We want to find, among 10 crystals that contain selenium, one whose effective electron mass is 0.387 mₑ to within 0.020 mₑ. Each candidate is calculated in turn with PBE+D3(BJ) in the unnamed plane-wave code.

Earlier calculations already give the band gap of each candidate, as listed in the table below.

| candidate | band gap (eV) |
|---|---|
| In4Se3S (Pm) | 0.423 |
| AlCuSe2 (R-3m) | 0.980 |
| BiSb3Se5S (Cm) | 0.334 |
| In8TeSe6S (R3m) | 0.338 |
| MoSe2 (P6_3/mmc) | 0.737 |
| GaInSe2 (C2/m) | 0.675 |
| Al6Ga2Te2Se3S3 (P3m1) | 0.777 |
| GaInSe2 (R3m) | 0.341 |
| CdSe5 (Pmn2_1) | 0.430 |
| Al4Ga2Tl6Se9S3 (Cm) | 0.386 |

To pick candidates, we rely on what earlier results for crystals that contain selenium show: those with a larger band gap mostly also have a larger effective electron mass.

Starting with BiSb3Se5S, the effective electron mass is 0.143 mₑ. Below target. A candidate with a larger band gap is taken: GaInSe2 (C2/m), band gap = 0.675 eV, giving 0.189 mₑ. Below target. The next choice is Al6Ga2Te2Se3S3, with a larger band gap of 0.777 eV. Its result is 0.566 mₑ. A straight line through the last two results puts the target at a band gap of about 0.729 eV. Of the remaining candidates, MoSe2 comes nearest with 0.737 eV, and it gives 0.522 mₑ. The search ends here without a match. Going by the results so far and the rule that guided the search, the crystal we are after should have a band gap between 0.675 eV and 0.737 eV, but none of the candidates we have not yet tried falls in that range. The closest result came from MoSe2, at 0.522 mₑ.